## Selecting among films with (100) faces by net spin moment per atom

The task is to find which of 9 films with (100) faces has a net spin moment per atom of 0.339 μB, within 0.040 μB. The net spin moment per atom is computed with optB88-vdW in SIESTA, one candidate at a time. Structural relaxation was done separately, with PBEsol, ahead of the calculations reported here.

Earlier calculations give the following values of density of states near the Fermi level for the candidates:

```
candidate,crystal structure,film,DOS within 0.2 eV of the Fermi level (states/eV per atom)
CoNiCu(100),Imm2,6.2 Å,1.32
CoPdGe(100),P4/nmm,7.1 Å,1.07
CoRuSi2(100),P2_1,9.1 Å,0.48
TiCrO4(100),Cmmm,9.6 Å,0.35
Ti2V2CN(100),C2/m,6.8 Å,0.87
Co4NiPt2(100),C2/m,12.7 Å,1.24
ZrFe2Si2(100),I4/mmm,3.8 Å,0.87
CoPd(100),Pmmn,7.9 Å,1.10
LaYFe2Si2(100),–,"8 Å, Y at the surface",0.80
```

We rely on a trend seen earlier for films with (100) faces: where the density of states near the Fermi level is higher, the net spin moment per atom is mostly larger as well. This helps decide which candidate comes next. The calculation for ZrFe2Si2(100), our first candidate, returns 0.497 μB. That is above the target, so the next candidate should have a lower density of states near the Fermi level: LaYFe2Si2(100), whose density of states near the Fermi level is 0.80 states/eV per atom. It gives 0.367 μB. This crystal falls within the tolerance of the target, so the search ends with it.